We searched 8 films with (10-10) faces for one with a surface energy of 2.26 J/m², to within 0.09 J/m². Candidates were calculated one after the other with PBE in VASP 6.6.1.

Earlier calculations give the mean nearest-neighbour distance of every candidate. These values are collected in the table below.

| candidate | crystal structure | film | mean nearest-neighbour distance (Å) |
|---|---|---|---|
| TaMoN2(10-10) | P-3m1 | 5.0 Å | 2.12 |
| Mg3Te2Se(10-10) | P6_3mc | 11.7 Å | 2.66 |
| PtSb2(10-10) | P-3m1 | 6.9 Å | 2.64 |
| Cu(10-10) | P6_3/mmc | 6.7 Å | 2.53 |
| WMoC2(10-10) | P-3m1 | 7.6 Å | 2.14 |
| FePd(10-10) | R-3m | 5.5 Å | 2.53 |
| RhRu2(10-10) | CdI2 type | 11.7 Å | 2.61 |
| Ti3CN2(10-10) | P-3m1 | 10.5 Å | 2.02 |

In earlier results for films with (10-10) faces, the mean nearest-neighbour distance and the surface energy mostly move in opposite directions, so that a larger mean nearest-neighbour distance goes with a lower surface energy. We use this to pick candidates. Starting with PtSb2(10-10), we obtain a surface energy of 0.59 J/m². This is below the target, so we turned to WMoC2(10-10), whose mean nearest-neighbour distance of 2.14 Å is smaller. Its result is 2.32 J/m². The search is complete: this is the crystal being looked for.